The aim here is to find the biaxial strain in the (0001) plane at which the mean nearest-neighbour distance of GaInSbN (P3m1) reaches 2.1545 Å, within 0.0009 Å. This is done with calculations using LDA in CP2K. It should be kept in mind that runs are possible only at -3, -2, -1 and 0 %.

The first run, at −1 %, gives 2.1651 Å. Because stretching a crystal usually moves its atoms apart, and the value at this point is too high, it makes sense to move to −2 %. This run gave 2.1591 Å.

From the last two runs, a straight line would reach the target near −2.8 %. Since the nearest available setting is −3 %, the next run uses it and gives 2.1541 Å. This result is close enough to the target of 2.1545 Å, and the search stops after three runs.